Which of the crystals of space group Pa-3 reaches a given lattice parameter a

This part of the data set asks which of 10 crystals of space group Pa-3 has a lattice parameter a of 5.96 Å, within 0.05 Å. The lattice parameter a is calculated for one candidate at a time with LDA in SIESTA 5.4.2. The following table shows the mean atomic mass of all candidates, known in advance.

```json
[
  {"candidate": "RuSe2", "mean atomic mass (u)": 86.34},
  {"candidate": "TaS2", "mean atomic mass (u)": 81.69},
  {"candidate": "RuO2", "mean atomic mass (u)": 44.36},
  {"candidate": "TaTe2", "mean atomic mass (u)": 145.38},
  {"candidate": "RuTe2", "mean atomic mass (u)": 118.76},
  {"candidate": "AlSb", "mean atomic mass (u)": 74.37},
  {"candidate": "RuS2", "mean atomic mass (u)": 55.06},
  {"candidate": "TiSe2", "mean atomic mass (u)": 68.60},
  {"candidate": "HfSe2", "mean atomic mass (u)": 112.14},
  {"candidate": "ZrSe2", "mean atomic mass (u)": 83.06}
]
```

The choice of candidates is guided by earlier results for crystals of space group Pa-3. In these, a higher mean atomic mass has mostly come with a larger lattice parameter a.

First, HfSe2 is calculated. Its lattice parameter a is 6.47 Å. That is above the target. The next candidate therefore has a lower mean atomic mass: RuSe2, at 86.34 u, which gives 5.94 Å. This is the crystal that was looked for, found after two runs.